**A wanted surface energy within a set of films with (11-20) faces**

Here we search 10 films with (11-20) faces for a surface energy of 0.50 J/m² within 0.08 J/m². We run PET-OMat-S calculations in UPET 0.3.1, one candidate after the other.

The following table gives the mean nearest-neighbour distance for each candidate, as obtained in earlier calculations.

```
candidate        crystal structure   film  mean nearest-neighbour distance (Å)
HfZnSb2(11-20)                 R3m  9.0 Å                               2.8029
Fe2TeSe(11-20)               P-6m2  8.0 Å                               2.4904
TaAl(11-20)                   R-3m  4.4 Å                               2.7108
Pb2SeS(11-20)                 R-3m  6.4 Å                               2.8309
ScInN2(11-20)                 R-3m  9.8 Å                               2.1678
LiPd(11-20)                WC type  5.5 Å                               2.6157
Al2In3P5(11-20)                R3m  4.0 Å                               2.4150
Bi2TeSe(11-20)                R-3m  7.0 Å                               2.9981
Sc3AlN4(11-20)                R-3m  6.2 Å                               2.0042
ZrNbN2(11-20)                P-6m2  7.6 Å                               2.1475
```

Among films with (11-20) faces, a larger mean nearest-neighbour distance has mostly gone with a lower surface energy in earlier results. This tells us where to look first. The first candidate is Sc3AlN4(11-20), and its surface energy comes out as 2.31 J/m². Since we are above the target, we move to a larger mean nearest-neighbour distance. The candidate is LiPd(11-20) (2.6157 Å), and it gives 1.12 J/m². A linear estimate from the last two results points to a mean nearest-neighbour distance near 2.9343 Å. The closest remaining candidate is Bi2TeSe(11-20) (2.9981 Å), which gives 0.26 J/m². Fitting a straight line through the last two points, we aim for a mean nearest-neighbour distance of about 2.8914 Å. That leads us to Pb2SeS(11-20) (2.8309 Å), which gives 0.52 J/m². This crystal meets the target of 0.50 J/m² within the tolerance, so it is the one we were looking for. The search took four runs.